Aim: find the strain along [001] under uniaxial stress at which TiN (rock salt) has a density of 5.389 g/cm³, within 0.004 g/cm³. Calculations with PBE in Quantum ESPRESSO. Available settings for the runs: -0.8, 0, +0.8 and +1.6 %. No other values can be run.

Initial setting 0 %. Result: 5.363 g/cm³. So far the value is too low. The next run uses -0.8 %, chosen because stretching a crystal usually lowers its density. It gives 5.391 g/cm³. The target was 5.389 g/cm³, and this result is within tolerance. Done. For exactly 5.389 g/cm³, interpolation gives about -0.743 %.